We now use SIESTA and vdW-DF-cx to find out at what biaxial strain in the (010) plane the volume per atom of Zn2SeS (Pmn2_1) comes to 21.48 Å³, allowing a tolerance of 0.03 Å³. You cannot pick any setting you like, though. A run can be carried out at -0.8, 0, +0.8 and +1.6 % only.

At +0.8 %, the first run comes out at 21.83 Å³. With the value currently too high, we can use the fact that stretching a crystal usually gives it more volume. This points us to 0 %, which gives 21.65 Å³. A linear estimate from the last two runs points to about -0.76 %. The nearest setting we can use is -0.8 %, and it gives 21.47 Å³. That is close enough to the target of 21.48 Å³, and we can stop.